The aim is to find the strain along [100] under uniaxial stress at which Co2CuAg3Sn2 (Amm2) has a maximum atomic spin moment of 1.147 μB, to within 0.020 μB. Calculations were carried out with PBEsol in VASP 6.6.1. Only the following settings can be computed: -3, -1.5, 0, +1.5 and +3 %.

A first calculation at 0 % gives a value of 1.203 μB.
The result lies too high, and one run alone does not indicate the direction of change. A second calculation at +3 % yields 1.266 μB.
A linear estimate from the last two results places the target near -2.7 %, so the next run is made at -3 %, yielding 0.917 μB.
As -3 % and 0 % enclose the target, the search continues at -1.5 %, where the value is 1.158 μB.
The result is within the tolerance, so no further runs are needed. The search required four runs in total.